### Minimum direct gap of ZnPbS2 (P-6m2) as a function of pressure

The target is a minimum direct gap of 1.05 eV for ZnPbS2 (P-6m2), within 0.02 eV. The setting to vary is the pressure. Each run uses PW91 in PySCF 2.15.1. Relaxation of the structures was done earlier, with rev-vdW-DF2. We can run the calculation at 0, 0.5, 1 and 1.5 GPa only.

The calculation at 0 GPa comes first. It gives 1.16 eV. The first run sat at an end of the range. Its value was too high. So only the settings on one side are left. We try 1 GPa next and get 0.94 eV. A straight line through the last two runs reaches the target at about 0.50 GPa. The nearest available setting is 0.5 GPa. It gives 1.06 eV. That is close enough. The search took three runs.

The table below lists all runs in the order in which they were made.

```
pressure (GPa),minimum direct gap (eV)
0,1.16
1,0.94
0.5,1.06
```